# Finding a target density among crystals that contain fluorine

Which of these 11 crystals that contain fluorine has a density of 8.3 g/cm³, within 0.2 g/cm³? Each candidate is calculated in turn, with rVV10 in the unnamed code.

The mean atomic mass of each candidate is already known:

| candidate | structure | mean atomic mass (u) |
|---|---|---|
| AuF2 | Pbca | 78.3 |
| La2SeCl2F2 | R-3m | 66.5 |
| SnH22C16Br6N2F2 | P-1 | 17.9 |
| SnF4 | C2/c | 38.9 |
| Pb4NClF4 | Cm | 95.4 |
| PbH22C16Br6N2F2 | P-1 | 19.7 |
| CaCdPF | P4/nmm | 50.6 |
| H2C10SO2F4 | P-1 | 13.8 |
| ScNbGe2F6 | Amm2 | 39.7 |
| CuH12C4N20F2 | P4nc | 11.3 |
| PH20C20S12O4F6 | P-1 | 13.6 |

The choice rests on earlier results for crystals that contain fluorine. In these, the mean atomic mass and the density mostly rise together. For CuH12C4N20F2, the first candidate, the calculation gives 2.1 g/cm³. The result is below the target. So the next pick is AuF2, with a higher mean atomic mass of 78.3 u. It gives 8.2 g/cm³. The result is within the tolerance. The search ends with this crystal.